Picking one of the crystals that contain titanium by its formation energy

The task is to find which of 12 crystals that contain titanium reaches a formation energy of -1.813 eV/atom ±0.100 eV/atom. Candidates are run one by one with SevenNet-l3i5 in SevenNet. Each candidate's mean nearest-neighbour distance, from earlier calculations:

```
candidate   structure  mean nearest-neighbour distance (Å)
TiO2           P3_221                                 1.82
HfTiSn2O6        Amm2                                 1.98
YTiO3            R-3c                                 2.07
TiTl3F6         Fm-3m                                 2.30
Ca2TiNbO6      P4/mmm                                 2.11
Ba3Ti2SnO9       Cmm2                                 2.13
TiCrNi2Sb2        R3m                                 2.56
HfTiO4        P-42_1m                                 1.99
TiNb3Ru5W          Pm                                 2.63
Zr2Ti2C3N        R-3m                                 2.23
TiSi3O8           R3m                                 1.64
SrMgHfTiO6       Pmm2                                 2.00
```

The choice uses a trend from earlier results for crystals that contain titanium: where the mean nearest-neighbour distance is larger, the formation energy is mostly higher too. Starting with HfTiO4: -3.260 eV/atom. Fell short. Next, TiTl3F6, whose mean nearest-neighbour distance is larger at 2.30 Å, gives -2.440 eV/atom. Linear estimate: the target sits at a mean nearest-neighbour distance near 2.54 Å. Of the remaining candidates, TiCrNi2Sb2 (2.56 Å) is closest, giving -0.322 eV/atom. Short answer: no hit. If the results so far and the search rule hold, the wanted crystal should have its mean nearest-neighbour distance between 2.30 Å and 2.56 Å, and the untried candidates all lie outside that range. Closest result: TiTl3F6 with -2.440 eV/atom.